The question addressed was which of 10 crystals that contain iodine would have a band gap of 3.787 eV with a tolerance of 0.080 eV. Calculations with r2SCAN0 in VASP 6.6.1 were performed on one candidate at a time. Structural relaxation had been carried out separately, with PBEsol, prior to these calculations.

For all candidates, the mean atomic mass was available beforehand. The values are listed below.

| candidate | structure | mean atomic mass (u) |
|---|---|---|
| Ag3AuHg4Te4I4 | Pm | 146.31 |
| AgHgTeI | Pmma | 140.74 |
| KNaI2 | R-3m | 78.97 |
| AuHgTeI | Pmma | 163.01 |
| TaCu3As2I2 | Cmm2 | 96.90 |
| AgAu3Hg4Te4I4 | Pm | 157.45 |
| AgAuHg2Te2I2 | Pmc2_1 | 151.88 |
| CuI | wurtzite | 95.22 |
| Cs2SnI6 | Fm-3m | 127.33 |
| Mg2AsI | P3m1 | 62.61 |

Among crystals that contain iodine, a higher mean atomic mass had been found mostly to go with a smaller band gap in earlier results. The search made use of this trend.

The search began with KNaI2, which gave a band gap of 5.928 eV. Being too high, the result led to the choice of AgHgTeI, a crystal with a higher mean atomic mass of 140.74 u, which yielded 2.970 eV. A straight line through the last two results put the target at a mean atomic mass of about 123.68 u. Of the candidates left, Cs2SnI6 came nearest, at 127.33 u, and it gave 1.592 eV. Against the expected tendency, Cs2SnI6 gave a value further from the target, so the mean atomic mass could not account for everything. Being too low, the result led to the choice of CuI, a crystal with a lower mean atomic mass of 95.22 u, which yielded 3.804 eV. At 3.804 eV, the result for CuI met the target of 3.787 eV. In total, four runs had been made.